# Pressure needed for a given volume per atom in K2Se (antifluorite)

This entry records a search for the pressure at which K2Se (antifluorite) attains a volume per atom of 34.250 Å³ to within 0.300 Å³, using PET-OMat-S in UPET 0.3.1. For this question the available runs cover 0, 1, 2 and 3 GPa only.

A first calculation at 0 GPa returns 38.896 Å³. Given that pressure lowers the volume per atom, a result that is too high calls for a move toward 1 GPa. The run there gives 36.780 Å³.

A linear estimate from the last two results puts the target near 2.2 GPa, so the next run is at 2 GPa, the closest setting available, and gives 35.052 Å³. Still short of the target after a step in the right direction, the next run goes on to 3 GPa and gives 33.778 Å³. The search ends without a setting inside the tolerance. The target of 34.250 Å³ lies between the results for 2 GPa and 3 GPa, which are neighbours among the available settings, but both miss it. The closest is 3 GPa, with 33.778 Å³. Interpolating linearly between them places the target at roughly 2.6 GPa.

The table that follows lists each of these runs in turn, in the order they were made.

```
pressure (GPa)  volume per atom (Å³)
0                             38.896
1                             36.780
2                             35.052
3                             33.778
```